For YScO3 (Pnma), we seek the biaxial strain in the (001) plane that brings the mean nearest-neighbour distance to 2.1453 Å, allowing a deviation of 0.0010 Å. The values come from VASP 6.6.1 calculations with PBE. Calculations are available at 0, +1.5, +3 and +4.5 % and at no other settings.

Starting at 0 % gives a value of 2.1315 Å. It is known that stretching a crystal usually moves its atoms apart. Given a value that is too low, the search turns to +1.5 %, where the result is 2.1390 Å. A straight line through the last two runs reaches the target at about +2.8 %. The nearest available setting is +3 %, which gives 2.1459 Å. Here the result agrees with the target of 2.1453 Å to within the tolerance, and the search closes after three runs.